A search for a target volume per atom of Cs2SnPbCl6 (P4/mmm) by adjusting the biaxial strain in the (001) plane

For Cs2SnPbCl6 (P4/mmm), the biaxial strain in the (001) plane is varied until the volume per atom reaches 33.882 Å³ within 0.100 Å³, with each run calculated by PBEsol in GPAW. At settings other than -2, -1, 0, +1 and +2 %, no runs could be done.

The first run, at 0 %, gives 34.495 Å³. Up to this point the value was too high. It is known that stretching a crystal usually gives it more volume, so the search moved to -2 % and obtained 33.335 Å³. From a straight line through the last two runs, the target should be reached near -1.1 %. The run at -1 %, the nearest available setting, gives 33.911 Å³. This is within the tolerance, so the search ended after three runs.